# Crystals that contain scandium screened by formation energy

This search looked among 8 crystals that contain scandium for one with a formation energy of -3.8103 eV/atom, within 0.1000 eV/atom. Candidates were calculated one after another using rSCAN in GPAW.

The volume per atom of each candidate was known from earlier calculations and is listed below.

\begin{tabular}{lr}
\hline
candidate & volume per atom (Å³) \\
\hline
BaCaScTaO6 (F-43m) & 13.41 \\
ScRuGe (P-62m) & 16.08 \\
LaScNb2O8 (I-4) & 12.42 \\
ScZnGe (P-62m) & 17.35 \\
Sc6In2O (Fm-3m) & 20.03 \\
ScGaCu2O4 (P-3m1) & 11.83 \\
NaScF4 (R-3m) & 11.95 \\
LiScF4 (R-3m) & 11.00 \\
\hline
\end{tabular}

Earlier results for crystals that contain scandium showed that those with a larger volume per atom mostly had a higher formation energy. This guided the choice of candidates.

The first calculation, for Sc6In2O, gave a formation energy of -1.0596 eV/atom. The value exceeded the target, so the search moved to a smaller volume per atom, taking BaCaScTaO6 (13.41 Å³). It gave -3.4145 eV/atom. From the last two results, a straight line pointed to a volume per atom of about 12.30 Å³. The remaining crystal closest to this was LaScNb2O8, with 12.42 Å³. Its result was -3.3656 eV/atom. LaScNb2O8 did not follow the rule of thumb, and its result lay further from the target. The volume per atom was thus not all that counted, and the search went on. To bring the value down, a smaller volume per atom was needed. LiScF4, with a volume per atom of 11.00 Å³, came next and gave -3.7969 eV/atom. This crystal satisfied the target within the tolerance, and no further candidates were checked.